Using HSE06@PBE in GPAW, we look for the strain along [111] under uniaxial stress at which Si (diamond) has a band gap of 1.06 eV, give or take 0.01 eV. The crystal structures were relaxed beforehand with PBE, a different method from the one used for these values. Runs are limited to 0, +1, +2 and +3 %, and no other setting can be chosen.

At 0 %, the first calculation gives 1.17 eV. With the first result too high and the first setting already at the edge of the range, there is only one direction left to search. Running +1 % next gives 1.14 eV. A straight line through the last two runs reaches the target at about +3.7 %. The nearest setting available is +3 %, which gives 1.06 eV. That is close enough to 1.06 eV to fall within the tolerance, and the search stops after three runs.